## Tuning the strain along [0001] under uniaxial stress to reach a chosen volume per atom in SiSn2C (P3m1)

Which strain along [0001] under uniaxial stress brings the volume per atom of SiSn2C (P3m1) to 21.906 Å³? We accept anything within 0.020 Å³. To find out, we run PET-OMat-S in UPET 0.3.1. Nothing between the listed points is computed. The available settings are -1.2, 0, +1.2 and +2.4 %.

Start with 0 %. The value comes out at 22.044 Å³.
The value came out too high. What we know is that stretching a crystal usually gives it more volume. So -1.2 % is the sensible next step. It gives 21.905 Å³.
That is close enough to the target. The search took two runs.
Between the runs, interpolation gives about -1.19 % for a value of exactly 21.906 Å³.